**Control of minimum direct gap in SrTe (rock salt) by biaxial strain in the (111) plane**

We seek the biaxial strain in the (111) plane for which the calculated minimum direct gap of SrTe (rock salt) equals 3.14 eV within 0.01 eV. All runs use HSE06@PBE in GPAW 26.7.0. Structural relaxation preceded the calculations and was done with PBEsol. Only the settings 0, +1.2, +2.4 and +3.6 % can be computed.

Starting at +3.6 %, the calculation gives 3.11 eV. Since the first run sat at the end of the available range and fell short of the target, the remaining candidates all lie on one side. +2.4 % is taken next and yields 3.16 eV. The search ends without a match. Between the neighbouring settings +2.4 % and +3.6 % the result passes the target of 3.14 eV, yet both results lie outside the tolerance. +2.4 % comes closest, at 3.16 eV. Linear interpolation puts the target at about +2.9 %.